This search covers 10 single layers. The target ionisation energy is 8.0 eV, with a tolerance of 0.1 eV. One candidate at a time is calculated with LAK, using VASP 6.6.1. All structures had already been relaxed with PBE+D3(BJ). This is a different method from the one used for the values.

The table below gives the band gap for each candidate. These values come from earlier calculations.

```
candidate  band gap (eV)
GeSn2Se6           0.967
PbI2               3.157
MoS2               1.947
GaSe               2.873
HfSeS              1.267
Ge2CO2             2.399
MoSe2              1.714
WSe2               1.838
TiCdCl6            2.478
Sb2Te3             0.931
```

Within single layers, crystals with a larger band gap mostly show a higher ionisation energy. This comes from earlier results. It guides which candidate we try. HfSeS is the first candidate. It gives an ionisation energy of 6.1 eV. This is below the target. A larger band gap should help. TiCdCl6 has a band gap of 2.478 eV, and its result is 8.3 eV. The last two results define a straight line. That line reaches the target at a band gap of about 2.313 eV. Of the candidates left, Ge2CO2 is nearest (2.399 eV). It yields 8.0 eV. The value meets the target of 8.0 eV. The search ends with this crystal.